Target: a mean nearest-neighbour distance of 2.6079 Å for LaGa2Ni (Cmmm), within 0.0040 Å. Variable: pressure. Method: r2SCAN in VASP. The available settings are limited to 0, 3, 6, 9 and 12 GPa.

The first run, at 0 GPa, gives 2.6326 Å. The result so far is too high, and pressure usually brings the atoms closer together. This points to 3 GPa, which gives 2.6069 Å.

The result lies within tolerance. Total: two runs. Exactly 2.6079 Å corresponds, by interpolation, to about 2.88 GPa.